Calculations with PET-MAD-S 1.6 in UPET were used to find the share of In replaced by Ga that brings the mean nearest-neighbour distance of InAs (zinc blende) to 2.52 Å within 0.01 Å. Within this data set, the setting takes the values 0, 25, 50, 75 and 100 % only.

The initial calculation at 25 % yields 2.54 Å.

The value is too high. To determine the direction of change, a second run at 50 % was made, which gives 2.52 Å.

The result agrees with the target of 2.52 Å within the tolerance, so no further runs were made.